### Target ionisation energy of Ge (diamond): scan in thickness of a hydrogen-capped film with (111) faces

Calculations with GPAW 26.7.0 at the PBEsol level are used to find the thickness of a hydrogen-capped film with (111) faces at which Ge (diamond) has an ionisation energy of 4.352 eV ± 0.010 eV. Runs exist for 6.6, 9.9, 13.1 and 16.4 Å only. Other settings are not covered.

A first calculation at 6.6 Å gives 4.609 eV. After the first run, at a boundary setting, the value exceeded the target. The search continues on the one remaining side with 9.9 Å, which yields 4.471 eV. The previous step was too small. Going further, to 16.4 Å, gives 4.353 eV. This is within the tolerance, and the search ends.

Table of runs, in the order performed:

| thickness (Å) | ionisation energy (eV) |
|---|---|
| 6.6 | 4.609 |
| 9.9 | 4.471 |
| 16.4 | 4.353 |